Which of the 11 crystals of space group R-3 reaches a shortest interatomic distance of 2.369 Å, within 0.030 Å? To answer this, PBEsol calculations in the unnamed plane-wave code are run for one candidate at a time.

Already known for all candidates, the mean atomic mass is listed below.

```
candidate,mean atomic mass (u)
ZnGeO3,37
Mo6PbS8,69
LiVC2O6,18
CaSnF6,34
Mo3S4,59
Al2O3,20
Mo3Te4,114
CdTiO3,42
CaMnF6,26
MgSnO3,38
CaSnS3,51
```

Guiding the choice is a trend seen in earlier results for crystals of space group R-3, where a higher mean atomic mass mostly goes with a larger shortest interatomic distance.

1. The search opens with ZnGeO3, which gives 1.881 Å.
2. With the result too low, Mo6PbS8 is chosen for its higher mean atomic mass of 69 u. It yields 2.372 Å.

Its value matches the target of 2.369 Å within the tolerance, so the search ends here.